Which of 11 crystals that contain magnesium has a formation energy of −2.5874 eV/atom, within 0.0900 eV/atom? We calculate the formation energy for one candidate at a time with MACE-MPA-0+D3(BJ) in MACE. From earlier calculations, the candidates have these mean nearest-neighbour distances:

| candidate | mean nearest-neighbour distance (Å) |
|---|---|
| MgZrO3 (P4mm) | 2.0224 |
| MgCd2HgS4 (Cm) | 2.4919 |
| MgAsSe3 (R-3) | 2.4245 |
| Mg2ScGa3O8 (Cm) | 1.9529 |
| MgZn3CdSe5 (R3m) | 2.4899 |
| Mg2SiGeO6 (C2/m) | 1.8815 |
| MgZnO2 (R3m) | 1.9807 |
| Ba2MgB2O6 (R-3m) | 1.7091 |
| Mg2ZnCdSe2S2 (Cm) | 2.5910 |
| Mg3SeO6 (R-3) | 1.8855 |
| MgCdCl4 (C2/m) | 2.5378 |

Earlier results on crystals that contain magnesium show mean nearest-neighbour distance and formation energy rising together in most cases. So a larger mean nearest-neighbour distance points to a higher formation energy.

1. First comes Ba2MgB2O6, with a result of −2.9785 eV/atom.
2. The result falls short of the target, so a larger mean nearest-neighbour distance is needed. Mg2SiGeO6 has 1.8815 Å and gives −2.5424 eV/atom.

This is the crystal we looked for.